Which of 10 crystals of space group P3m1 has an elastic constant C11 of 88 GPa, within 20 GPa? Candidates are calculated one after another with PET-MAD-S 1.6, run in UPET. Known volume per atom of the candidates, from previous calculations:

```
candidate	volume per atom (Å³)
HfTiTaN3	10.63
Ga3AsPN	17.95
CdPbTeSe	37.68
SiGe2Pb	26.38
Si3Sn4C	24.71
ZnSnTeSe	33.11
LiAlS2	19.79
Hf2TaNbN4	11.04
HfTiNbN3	10.70
HfTiVN3	10.00
```

Previous results for crystals of space group P3m1 indicate that a larger volume per atom mostly comes with a lower elastic constant C11. Candidates were chosen with this in mind.

1. The search starts with ZnSnTeSe, for which an elastic constant C11 of 52 GPa is obtained.
2. To bring the result up, SiGe2Pb is calculated next, with a smaller volume per atom of 26.38 Å³. It gives 94 GPa.

This crystal matches the target, so the search is stopped. Total: two runs.